For MgCdTeS (P3m1), we want a volume per atom of 28.54 Å³ (within 0.07 Å³) and ask which biaxial strain in the (0001) plane gives it. Calculations with PBE+SOC in VASP were used to find out. Our choice was restricted to the settings we could actually run, which were -3.6, -2.4, -1.2 and 0 %.

The first run, at 0 %, gives 29.86 Å³. Since stretching a crystal usually gives it more volume and our value was too high, it made sense to try −1.2 % next. That run gave 29.43 Å³. From a straight line through the last two runs we expect the target at about −3.7 %. The nearest setting is −3.6 %, giving 28.55 Å³. We stopped here, since this result is within the tolerance. In total the search took three runs.